The maximum zone-centre phonon frequency without LO shift of CdS (zinc blende) was to be brought to 236.9 cm⁻¹, within 0.7 cm⁻¹, by choosing the pressure. Each run used PBEsol in GPAW 26.7.0. Runs were possible only at 0, 0.5, 1 and 2 GPa.

At 0 GPa, the first run gave 234.9 cm⁻¹. The search opened at an extreme setting. The value there was under the target, so the next run moved inward to 1 GPa, which yielded 241.6 cm⁻¹. The last two results, joined by a straight line, pointed to about 0.30 GPa. The nearest setting was 0.5 GPa, which gave 238.2 cm⁻¹. Results for the neighbouring settings 0 GPa and 0.5 GPa fell on either side of 236.9 cm⁻¹, both outside the tolerance, so no setting was found. Interpolating linearly gave about 0.30 GPa. The closest run was 0.5 GPa, with 238.2 cm⁻¹.